Screening crystals with the fluorite structure by formation energy

We search 8 crystals with the fluorite structure for a formation energy of −4.1981 eV/atom, within 0.1000 eV/atom. Candidates are calculated one by one with r2SCAN in the unnamed plane-wave code.

The candidates and their known mean atomic mass are as follows.

| candidate | mean atomic mass (u) |
|---|---|
| CeO2 | 57.4 |
| CoGe2 | 68.1 |
| PdSn2 | 114.6 |
| RhSn2 | 113.4 |
| CoSi2 | 38.4 |
| CuSn2 | 100.3 |
| SnO2 | 50.2 |
| CaF2 | 26.0 |

For crystals with the fluorite structure, earlier results show that a higher mean atomic mass mostly goes with a higher formation energy. This guides the choice.

1. CuSn2 is tried first. Its formation energy is 0.0951 eV/atom.
2. This lies above the target. We move to a lower mean atomic mass and pick CoSi2 (38.4 u). It gives −0.4103 eV/atom.
3. That is too high. So we take a crystal with a lower mean atomic mass: CaF2, at 26.0 u. It gives −4.2454 eV/atom.

So this crystal is the one. The search took three runs.